The aim is to find the strain along [110] under uniaxial stress at which the minimum direct gap of CdPbF4 (P4/mmm) equals 3.506 eV to within 0.006 eV. Calculations were performed with PBE in VASP. The computed settings are restricted to -1.5, 0, +1.5 and +3 %.

Starting at +3 %, the calculation gives 3.463 eV.

An end setting was used first and its value is too low. Only one side is left to search, and +1.5 % comes next, with 3.505 eV.

This is within the tolerance, and the search ends after two runs.